This report covers a search among 8 films with (11-20) faces for an ionisation energy of 9.4 eV within 0.1 eV. Each candidate is calculated separately with PBE+D3(BJ) in CP2K. Structures used here come from an earlier relaxation with PBE.

Earlier calculations give the following values of band gap for the candidates.

```
candidate,crystal structure,film,band gap (eV)
LiAlO2(11-20),R-3m,4.2 Å,2.49
Al3In2Sb4As(11-20),R3m,4.4 Å,1.39
GaIn4Sb5(11-20),R3m,4.6 Å,1.03
Ga2CS(11-20),R3m,3.5 Å,1.52
GaIn4P5(11-20),R3m,8.3 Å,1.33
Al3B3PN5(11-20),–,"9 Å, P at the surface",1.71
HgZnTe2(11-20),R3m,9.1 Å,1.04
CsBiF6(11-20),R-3,4.1 Å,2.98
```

For films with (11-20) faces, earlier results link a larger band gap to a mostly higher ionisation energy. The next candidate is chosen on that basis.

1. The first candidate is Ga2CS(11-20). Its ionisation energy comes out as 5.4 eV.
2. The value falls short of the target. Next is CsBiF6(11-20), which has a larger band gap (2.98 eV). Result: 9.4 eV.

That matches the target of 9.4 eV, so this crystal is the one sought. The search is complete after two runs.